## Finding the share of Be replaced by Ga that gives TiBe (CsCl type) a chosen mean nearest-neighbour distance

The aim is to find the share of Be replaced by Ga at which the mean nearest-neighbour distance of TiBe (CsCl type) reaches 2.72 Å, within 0.01 Å. Calculations with r2SCAN in GPAW answer this. The available runs cover the settings 0, 33.3, 66.7 and 100 %. No other setting can be run.

The search begins at 33.3 %, which gives 2.57 Å. Since the value is too low and one run gives no direction, the next run is at 100 %. It yields 2.73 Å. The result meets the target of 2.72 Å within the tolerance. No further run is needed, and the search ends after two runs. An interpolation between the runs places the exact value of 2.72 Å at about 95.8 %.